Calculations with PBEsol in VASP are used to search 14 crystals of space group P2 for one with an effective hole mass of 1.23 mₑ, within 0.07 mₑ. Only one candidate is calculated at a time.

Earlier calculations provide the band gap for every candidate, as given in the following table.

```
candidate,band gap (eV)
LuScNb2O8,3.6
Si3SnO8,3.7
LuYTa2O8,4.0
La2TaNbO8,3.5
Ga8As5P3,0.9
Si2GeSnSe8,1.2
TaNbAl2O8,3.3
Al8As5P3,1.3
AuMo2SbO8,0.7
Si3GeO8,4.2
V2GaInO8,1.6
Zn2Cd2TeSe2S,0.6
Ti3GeO8,2.1
ZnCd5SeS5,1.0
```

Earlier results for crystals of space group P2 show that those with a larger band gap mostly have a larger effective hole mass. This is used to guide the choice of the next candidate.

The search is begun with TaNbAl2O8, for which 1.55 mₑ is obtained. This is too high, so a crystal with a smaller band gap is taken next: Ti3GeO8, whose band gap is 2.1 eV. It gives 1.72 mₑ. Against expectation, Ti3GeO8 has taken the search further from the target. Thus the band gap alone does not decide the outcome, and further candidates must be tried. As the result is too high, Si2GeSnSe8 is taken next, its band gap of 1.2 eV being smaller. The calculation gives 1.50 mₑ. Since the result exceeds the target, the next candidate should have a smaller band gap. AuMo2SbO8 is chosen (0.7 eV), and 1.24 mₑ is obtained. This crystal is therefore the one sought, and the search is ended.